We want to know at which biaxial strain in its plane the minimum direct gap of WMoTe2S2 (single layer) comes to 1.32 eV, allowing a deviation of 0.02 eV. Calculations with HSE06@PBE in GPAW 26.7.0 give the answer. Note the two steps: the structures were relaxed with r2SCAN, and the properties were calculated afterwards with a different method. Keep in mind that the settings are fixed in advance. Only 0, +1, +2 and +3 % can be used.

At 0 %, the first run gives a value of 1.68 eV. The first run used a setting at one end of the range, and its value came out too high. Only settings on one side remain, so the next run uses +2 %. It gives 1.43 eV.

The last two runs define a straight line, which crosses the target at about +2.9 %. At +3 %, the nearest available setting, the result is 1.31 eV. This is within the tolerance, so the search ends after three runs.